Which of the crystals that contain aluminium has the wanted formation energy?

This example searches among 11 crystals that contain aluminium. The goal is a formation energy of -2.6399 eV/atom, within 0.1000 eV/atom. Each run calculates one candidate with r2SCAN in the unnamed plane-wave code. We already know the mean nearest-neighbour distance of every candidate from earlier calculations. The values are as follows.

| candidate | structure | mean nearest-neighbour distance (Å) |
|---|---|---|
| AlGa2N3 | C2/m | 2.06 |
| AlGaInSb3 | Imm2 | 2.70 |
| Sc4AlRu3 | Im-3m | 2.80 |
| TaAlO4 | Pnc2 | 1.89 |
| Na4AlGaNi2F14 | C2/m | 1.95 |
| Al2NiPt | I4/mmm | 2.52 |
| Al2Cu2Pt | C2/m | 2.55 |
| GaAl3N4 | Amm2 | 1.88 |
| Al2Ni3Cu | P-6m2 | 2.37 |
| LuAlIn2O6 | R3 | 2.00 |
| Al5InPN5 | P3m1 | 1.93 |

Among crystals that contain aluminium, a larger mean nearest-neighbour distance mostly goes with a higher formation energy. This is known from earlier results, and it guides our choice. For Na4AlGaNi2F14, the first candidate, we get -2.9716 eV/atom. Too low. We move to a larger mean nearest-neighbour distance and choose AlGa2N3 (2.06 Å). This gives -0.5793 eV/atom. A linear estimate from the last two results gives a mean nearest-neighbour distance of about 1.97 Å. Among the crystals left, LuAlIn2O6 is nearest, at 2.00 Å. There we get -2.6379 eV/atom. So this is the crystal we wanted. The search took three runs.